This search looks for the thickness of a film with (11-20) faces at which MgZnO2 (R3m) has an electron affinity of 3.132 eV, within 0.010 eV. Each run uses PBE+D3(BJ) in SIESTA 5.4.2. The crystal structures were relaxed with PBEsol before these calculations. Runs are available only at 4.9, 6.5, 8.1 and 9.7 Å.

The search starts at 9.7 Å. The result is 3.192 eV. The starting setting was the most extreme one available. Its value exceeded the target. Settings on the far side do not exist, so the search moved the other way. With 8.1 Å, the value is 3.128 eV. This value lies close enough to the target of 3.132 eV. The search is complete.